Identification of a crystal of prescribed minimum direct gap among crystals of space group P4/mmm

To find which of 13 crystals of space group P4/mmm has a minimum direct gap of 0.836 eV within 0.100 eV, calculations with PBE in CP2K were carried out candidate by candidate. The formation energy of each candidate, as known from earlier calculations, is listed in the following table.

```
candidate   formation energy (eV/atom)
Al3InN4                        -0.6801
Zr2AgSbO6                      -2.0704
SnPbB12                         0.1587
Y3ClO4                         -3.2742
W3MoO12                        -2.0824
CaZnF4                         -2.9883
K2SnPbCl6                      -1.4408
Na4BN2Cl                       -0.6807
Pb4Se3S                        -0.5604
SrHf2SnO6                      -2.9558
SrTiSnPbO6                     -2.1620
MgZnO2                         -1.9179
CsLaHf2O6                      -3.2327
```

The selection was guided by earlier results for crystals of space group P4/mmm, in which a higher formation energy is mostly accompanied by a smaller minimum direct gap. The calculation for Al3InN4, taken first, gave 2.839 eV. Too high a result led to the choice of a crystal with a higher formation energy, namely SnPbB12 (0.1587 eV/atom), which yielded 0.821 eV. The result matches the target of 0.836 eV, and the search among the crystals was ended.